**Searching crystals that contain indium for a chosen minimum direct gap**

Which of 10 crystals that contain indium gives a minimum direct gap of 0.654 eV? We accept results within 0.050 eV. Calculations use PW91 in FLEUR, one candidate at a time. The geometries come from an earlier relaxation with PBEsol.

Known values of mean atomic mass for the candidates:

```
candidate,mean atomic mass (u)
LaSc4InN6 (C2/m),43.13
Sc2InN3 (C2/m),41.13
Sc2AlInN4 (P2/m),35.97
InAlSb2 (I-42d),96.33
ScIn3N4 (P3m1),55.68
ScGa2InN4 (P-42m),44.41
Sc2GaInN4 (P2/m),41.31
Na3In2F5 (I4/mmm),39.36
YSc4InN6 (C2/m),38.97
InP (wurtzite),72.90
```

We pick candidates using earlier results for crystals that contain indium. In that group, a higher mean atomic mass mostly means a smaller minimum direct gap.

The first candidate is Sc2InN3. Its minimum direct gap comes out as 1.332 eV. Too high. We move to a higher mean atomic mass and try InP (72.90 u). The result is 0.679 eV. The result is close enough to the target. So this crystal is the one we wanted.